### Screening of crystals that contain nitrogen for a given band gap

Objective: a band gap of 0.430 eV ± 0.070 eV among 11 crystals that contain nitrogen. Method: RPBE in Quantum ESPRESSO 7.5, one candidate per run. The crystal structures were relaxed with PBEsol beforehand. The table below gives the mean atomic mass of every candidate, known in advance.

```
candidate          mean atomic mass (u)
Ge2SiN4 (spinel)                   32.8
HfTiN2 (P4/mmm)                    63.6
Y2ScInN4 (C2/m)                    49.2
Sc2GaIn3N6 (Cm)                    49.0
GaInN2 (R3m)                       53.1
Si2GeN4 (Pm)                       26.4
AlGaAsN (P3m1)                     46.4
ZrHf2WN4 (P-3m1)                   86.0
HfNb2CN2 (I4/mmm)                  67.4
Hf2Ti2VN5 (I4mm)                   57.4
Sc6InN7 (R-3m)                     34.5
```

In earlier results for crystals that contain nitrogen, mean atomic masses and band gaps mostly moved in opposite directions: a higher mean atomic mass, a smaller band gap. This trend guides the selection here. First candidate: Y2ScInN4. Calculated band gap: 1.014 eV. Since the result is above target, Hf2Ti2VN5 is chosen for its higher mean atomic mass of 57.4 u. It gives 0.000 eV. A straight line through the two latest points meets the target near a mean atomic mass of 53.9 u, so GaInN2 (53.1 u) is chosen. Result: 0.311 eV. Search stopped. Judging by the results and the rule that guided the search, the mean atomic mass of the wanted crystal should lie between 49.2 u and 53.1 u. None of the candidates left untried has a mean atomic mass in that range. The closest result came from GaInN2, at 0.311 eV. In total, three runs were made.